The strain normal to the plane of TaS2 (R3m) should come to −0.386 %, within 0.070 %. Calculations in CP2K with rev-vdW-DF2 show at which biaxial strain in the (0001) plane this happens. Runs are possible only at -2, -1, +1 and +2 %.

We start at +2 % and get −0.734 %. With the value too low, the search turns to −1 %, because a crystal that is stretched in a plane usually gets thinner across it. The run gives 0.289 %. A straight line through the last two runs reaches the target near +1.0 %. The nearest available setting is +1 %, which gives −0.352 %. With this result inside the tolerance, the search ends. It takes three runs in all.